Electronic permittivity of AlAs (zinc blende) as a function of biaxial strain in the (001) plane, and where it meets the target

Using PBE in VASP 6.6.1, I looked for the biaxial strain in the (001) plane that brings the electronic permittivity of AlAs (zinc blende) to 9.63, to within 0.01. Keep in mind that we can run it at -1.5, -0.75, 0, +0.75 and +1.5 %, and at no other setting.

The first run was at 0 %, with a result of 9.56. That is too low, and from one run alone it isn't clear which way to go, so the second run was at +1.5 %. It gave 9.71. A linear estimate from the last two runs gives about +0.70 %. The next run was therefore at +0.75 %, the nearest available setting, with a result of 9.63. That meets the target within the tolerance, so there was no need to go further. In all, the search used three runs.